In this search, the setting that changes is the biaxial strain in the (001) plane, and the goal is a volume per atom of 12.84 Å³ for Al4Ni2IrRu (Pmm2), within 0.02 Å³. All runs use r2SCAN in VASP. Only the following settings can be computed: 0, +0.75, +1.5 and +2.25 %.

At 0 %, the starting point, the result is 12.60 Å³. The value so far is too low. Since stretching a crystal usually gives it more volume, the next setting to try is +0.75 %, on the side this points to. It gives 12.72 Å³. The last two points, joined by a straight line, suggest about +1.50 %. So the next run is at +1.5 %, the nearest setting, with a result of 12.84 Å³. With this, the target of 12.84 Å³ is met within the tolerance, and no further runs are needed.